The task is to find which of 13 crystals that contain tin has a maximum zone-centre phonon frequency without LO shift of 510.07 cm⁻¹, to within 20.00 cm⁻¹. Calculations with MACE-MPA-0 in MACE give the maximum zone-centre phonon frequency without LO shift of one candidate at a time. The following table reports the bulk modulus of each candidate as known from earlier calculations.

```
candidate,structure,bulk modulus (GPa)
Fe3Mo3Sn2,P-6m2,118
Hf2GeSnO8,Cmm2,191
Mn2FeSn,Ama2,82
Ba3Nb2SnO9,P-3m1,87
SnC,P6_3mc,128
Ta3SnTe6,P6_3/mcm,34
NiPdSn4,P4/mmm,76
NiCu3Ag2Sn2,Pm,93
InAuPdSn,P3m1,78
Be2GeSnBi4,I-4,43
CoPdSn4,P4/mmm,79
MoSn2,I4/mmm,100
Ge2SnC3,P3m1,137
```

Earlier results indicate that, within crystals that contain tin, the maximum zone-centre phonon frequency without LO shift is mostly higher where the bulk modulus is higher. This trend guides the selection.

A calculation for Ta3SnTe6, the first candidate, yields 194.50 cm⁻¹.

That is too low, so the next candidate has a higher bulk modulus: Mn2FeSn, at 82 GPa. It gives 213.64 cm⁻¹.

To raise the result, the next candidate is SnC, whose bulk modulus of 128 GPa is higher. It gives 508.89 cm⁻¹.

With this result, the search has found the crystal it looks for.